Question: at which strain along [001] under uniaxial stress does the minimum direct gap of Ba3In2O6 (I4/mmm) come to 1.416 eV, within 0.007 eV? I answer it with PBEsol calculations in Quantum ESPRESSO 7.5. I have no settings other than -2.4, -1.2, 0, +1.2 and +2.4 % to work with.

At 0 % the result is 1.507 eV. Too high, direction unknown. I try -2.4 % and get 1.413 eV. That meets the target of 1.416 eV, and I end the search. Interpolating between runs, I expect exactly 1.416 eV at about -2.32 %.